Calculations with r2SCAN+D3(BJ) in VASP are made, one candidate after another, to find which of 8 crystals of 5 elements reaches a band gap of 1.267 eV within 0.100 eV. These calculations start from structures that had been relaxed with r2SCAN. The mean atomic mass is already known for each candidate and is listed below:

| candidate | structure | mean atomic mass (u) |
|---|---|---|
| AlGaInSbAs2 | C2 | 81 |
| Cd3HgTeSeS2 | Amm2 | 101 |
| Cs2InAgCl2F4 | I4/mmm | 64 |
| CdHg3TeSeS2 | Amm2 | 123 |
| ZnAg2HgAs2S6 | P1 | 69 |
| ZnCu2SnSeS3 | C2 | 61 |
| Zn2SnPbSb2As2 | C2 | 106 |
| RbCdCO3F | P-6m2 | 40 |

For crystals of 5 elements, previous results indicate that the band gap is mostly smaller where the mean atomic mass is higher. The choice of the next candidate is based on this trend.

1. Starting with Cd3HgTeSeS2, one obtains a band gap of 0.236 eV.
2. A lower mean atomic mass is called for, as the last value was too low. For ZnAg2HgAs2S6, with a mean atomic mass of 69 u, the calculation gives 1.769 eV.
3. According to a linear estimate, a mean atomic mass of approximately 79 u should meet the target. The nearest of the remaining crystals is AlGaInSbAs2, whose mean atomic mass is 81 u, and the calculation gives 0.520 eV.

The search is concluded with a negative result. According to the results so far and the rule applied, the mean atomic mass of the sought crystal ought to lie in the interval from 69 u to 81 u. Every untried candidate lies outside it. The closest value recorded is 1.769 eV, for ZnAg2HgAs2S6.